## Target surface energy for MgB2 (P6/mmm): scan of thickness of a film with (10-11) faces

Calculations with r2SCAN in VASP 6.6.1 determine the thickness of a film with (10-11) faces that brings the surface energy of MgB2 (P6/mmm) to 1.941 J/m² within 0.007 J/m². Runs are possible only at 6.3, 8.5, 10.6 and 12.7 Å.

At 6.3 Å: 2.044 J/m². 10.6 Å is tried next, as the first run, made at the outermost setting, came out too high and left settings on one side only. Result: 1.922 J/m². Since the target falls between the runs at 6.3 Å and 10.6 Å, 8.5 Å is next. It gives 1.942 J/m². That matches 1.941 J/m² within tolerance, and the search stops here, after three runs.